At what strain along [1-100] under uniaxial stress does the transverse strain of KScO2 (R-3m) reach 0.36 %, within 0.06 %? Calculations with LDA in SIESTA 5.4.2 answer the question. The calculations could be run only at -3, -1.5, +1.5 and +3 %.

The search begins at +1.5 %, which gives -0.31 %.
So far the value is too low. Physics tells us that a crystal that is stretched in one direction usually shrinks across it. That points the search toward -3 %. The run there gives 0.68 %.
A straight line through the last two runs reaches the target at about -1.5 %. The nearest available setting is -1.5 %, which gives 0.32 %.
It lies within the tolerance of the target. No further run is needed.

For reference, the following table collects each run from the text in its original order.

| strain (%) | transverse strain (%) |
|---|---|
| 1.5 | -0.31 |
| -3 | 0.68 |
| -1.5 | 0.32 |